### Matching a target change in volume per atom in HfO2 (P4_2/nmc) by varying the pressure

The question here is at which pressure the change in volume per atom of HfO2 (P4_2/nmc) reaches −4.0 %, within 0.2 %. We answer it with PBEsol calculations in Quantum ESPRESSO. We were able to run the calculations at 2.5, 5, 7.5 and 10 GPa, and at no other settings.

A first calculation at 2.5 GPa gives a value of −1.2 %. Since the value from the first run is too high and that run already used the end of the range, every remaining candidate lies on one side. The next candidate, 5 GPa, gives −2.3 %. From a straight line through the latest two values, the target falls at roughly 8.9 GPa. Running the nearest setting, 10 GPa, gives −4.4 %. The target is enclosed by the runs at 5 GPa and 10 GPa. A run at 7.5 GPa, between these two, yields −3.4 %. Since the settings 7.5 GPa and 10 GPa are neighbours and their results bracket the target of −4.0 % without either falling within the tolerance, no available setting satisfies the requirement. The closest is 10 GPa, which gives −4.4 %. A straight-line estimate puts the target at about 9.0 GPa.